Which of the crystals with the cubic perovskite structure that contain oxygen has the wanted longitudinal speed of sound

The task is to pick from 8 crystals with the cubic perovskite structure that contain oxygen one whose longitudinal speed of sound is 7.008 km/s, to within 0.090 km/s. I run r2SCAN calculations in the unnamed plane-wave code for one candidate after another. I use the known mean atomic mass of the candidates, given in the following table.

```
candidate  mean atomic mass (u)
AlBiO3                       57
CaNbO3                       36
SrNbO3                       46
MnHgO3                       61
TiGeO3                       34
BaNbO3                       56
RuPbO3                       71
YAlO3                        33
```

Earlier results for crystals with the cubic perovskite structure that contain oxygen show that those with a higher mean atomic mass mostly have a lower longitudinal speed of sound. I use this to choose the next candidate. I begin with YAlO3 and get a longitudinal speed of sound of 8.855 km/s. To bring the value down I need a higher mean atomic mass, so I calculate BaNbO3 (56 u) and find 6.849 km/s. The result is below the target. Next I try SrNbO3, whose mean atomic mass is lower (46 u), and obtain 7.334 km/s. Result of the search: none. With the rule I applied and the values obtained in three runs, the wanted mean atomic mass should be between 46 u and 56 u. I checked the untried candidates, and none of them has a mean atomic mass in that range. The nearest of the computed results belongs to BaNbO3, at 6.849 km/s.